# Screening crystals of space group P2/m by formation energy

Target: a formation energy of -2.2348 eV/atom, within 0.0900 eV/atom. Candidates: 10 crystals of space group P2/m. I calculate them one by one with PBE, in SIESTA 5.4.2.

Each candidate's volume per atom, taken from earlier calculations, is shown below.

<table>
<tr><th>candidate</th><th>volume per atom (Å³)</th></tr>
<tr><td>AgAu3Sn4</td><td>24.17</td></tr>
<tr><td>AgAu2Pt</td><td>17.24</td></tr>
<tr><td>TiTaV2O8</td><td>10.84</td></tr>
<tr><td>Co2NiPbO4</td><td>11.42</td></tr>
<tr><td>Li2HfNiS4</td><td>17.22</td></tr>
<tr><td>Co2PtPbO4</td><td>11.93</td></tr>
<tr><td>Ni3Pt</td><td>12.48</td></tr>
<tr><td>Ir2RuWO8</td><td>11.05</td></tr>
<tr><td>Co2PdPbO4</td><td>11.96</td></tr>
<tr><td>Cd4SiSnO8</td><td>12.33</td></tr>
</table>

I rely on a trend seen in earlier results for crystals of space group P2/m: a larger volume per atom usually means a higher formation energy. AgAu2Pt comes first. It gives -0.0019 eV/atom. Too high. Moving to a smaller volume per atom, the next choice is TiTaV2O8 (10.84 Å³), which yields -2.6818 eV/atom. A straight line through the last two results puts the target at a volume per atom of about 11.91 Å³. Of those left, Co2PtPbO4 comes nearest, at 11.93 Å³. It gives -0.8141 eV/atom. Linear estimate: the target lies near a volume per atom of 11.10 Å³. The closest remaining candidate is Ir2RuWO8 (11.05 Å³), which gives -1.1655 eV/atom. I made four runs in total and found nothing. Judging by those results and the search rule, the wanted volume per atom lies between 10.84 Å³ and 11.05 Å³. I have no untried candidate there. The closest I got was -2.6818 eV/atom, for TiTaV2O8.